### Determination of the biaxial strain in the (0001) plane at which Cd8Te3Se5 (P3m1) attains a target mean nearest-neighbour distance

The biaxial strain in the (0001) plane at which the mean nearest-neighbour distance of Cd8Te3Se5 (P3m1) reaches 2.647 Å, within 0.001 Å, was sought by calculations at the Stillinger-Weber level with LAMMPS. No runs can be carried out except at -3, -2, -1 and 0 %.

The search was started at -2 %. The result was 2.645 Å. So far the result is too low. It is known that stretching a crystal usually moves its atoms apart. Accordingly, 0 % is chosen as the next setting, and 2.656 Å is obtained.

Since the target is bracketed by the runs at -2 % and 0 %, -1 % was chosen as an intermediate setting. It yielded 2.650 Å. No setting is found that meets the tolerance. The results for the neighbouring settings -2 % and -1 % enclose the target of 2.647 Å without reaching it closely enough. The best result, 2.645 Å, is recorded for -2 %. Linear interpolation gives about -1.6 % as the point where the target would be met.